Screening point defects in crystals that contain oxygen for a target defect formation energy

Among 10 point defects in crystals that contain oxygen, we look for a defect formation energy of 2.053 eV, allowing 0.200 eV. Candidates are calculated one after another with PBEsol in GPAW. For each candidate, the outward shift of the neighbours is already known from earlier calculations:

```
candidate	crystal structure	defect	mean outward shift of neighbours (Å)
GeO2	Pnnm	O vacancy, −1% biaxial strain in the (100) plane, cell of 23 atoms	-0.1
RbW2O6	Fm-3m	Rb vacancy, cell of 35 atoms	0.0
AlCuO2	P6_3/mmc	O vacancy, cell of 31 atoms	-0.1
SrTiO3	cubic perovskite	Sr vacancy, cell of 39 atoms	0.1
FePO3	R3m	Fe vacancy, cell of 39 atoms	0.1
In2CdO4	spinel	In-on-Cd antisite, cell of 28 atoms	-0.1
SiO2	P1	O vacancy (site 6 of 8), cell of 23 atoms	-0.2
MgZn3O4	P3m1	Zn vacancy (site 3 of 3), cell of 31 atoms	0.2
Al2O3	R3m	O vacancy (site 3 of 3), cell of 34 atoms	-0.1
La2O3	P-3m1	O vacancy (6-fold site), cell of 29 atoms	0.1
```

Among point defects in crystals that contain oxygen, a larger outward shift of the neighbours has mostly gone with a higher defect formation energy in earlier results. We use this to pick candidates.

Starting with the Zn vacancy in MgZn3O4, we obtain a defect formation energy of 5.683 eV. The value is above the target. The next candidate should have a smaller outward shift of the neighbours. The Rb vacancy in RbW2O6 has 0.0 Å, and it gives 2.211 eV. This crystal is the one we were looking for, and the search ends here after two runs.